Target: a band gap of 1.45 eV for SiGeSnN4 (Pm), within 0.01 eV. The setting to vary is the biaxial strain in the (001) plane. All runs use PBE in GPAW 26.7.0. Settings are fixed in advance. They are -2, -1, 0, +1 and +2 %, and runs are possible at these only.

The first run is at 0 %. It gives 1.51 eV. That is too high. The direction is not yet known. A second run goes at -1 %. It gives 1.55 eV. The last step went the wrong way. The next run is at +2 %, on the other side. It gives 1.38 eV. A linear estimate from the last two runs points to about +0.8 %. The closest setting that can be used is +1 %. The result there is 1.45 eV. That is close enough to 1.45 eV. No further runs are needed.